**Screening crystals that contain hafnium for a chosen elastic constant C44**

In this section I try to find which of 8 crystals that contain hafnium has an elastic constant C44 of 63.9 GPa to within 2.0 GPa, calculating the elastic constant C44 of one candidate after another with SevenNet-l3i5+D3(BJ) in SevenNet 0.13.0. From earlier calculations, the formation energy is available for every candidate, as shown in the following table.

| candidate | formation energy (eV/atom) |
|---|---|
| HfTiPb2O6 (Fm-3m) | −2.4817 |
| Mg2HfTiO6 (R3) | −3.1411 |
| HfSiC2 (P6_3mc) | −0.0270 |
| BaCaHf2O6 (P4/mmm) | −3.4078 |
| HfSi5C6 (P3m1) | −0.1969 |
| ZrHfSiGeO8 (I-4m2) | −2.9044 |
| Hf2Se3S (P-3m1) | −1.4279 |
| HfZn2SnO6 (R3) | −2.1481 |

Earlier results for crystals that contain hafnium show that those with a higher formation energy mostly have a lower elastic constant C44, and this trend was used to guide the choice of candidates.

Starting with HfSi5C6, the elastic constant C44 comes out as 33.8 GPa. As this is too low, a crystal with a lower formation energy was needed, so Hf2Se3S (formation energy of −1.4279 eV/atom) came next and gave 12.6 GPa. The value for Hf2Se3S moved away from the target instead of toward it, so the formation energy is not the whole story, and further candidates were tried. Since the result is too low, I chose a crystal with a lower formation energy next, namely BaCaHf2O6 (−3.4078 eV/atom), and it gives 65.0 GPa. As this falls within the allowed deviation from 63.9 GPa, this crystal is the one that was sought, and the search stopped here.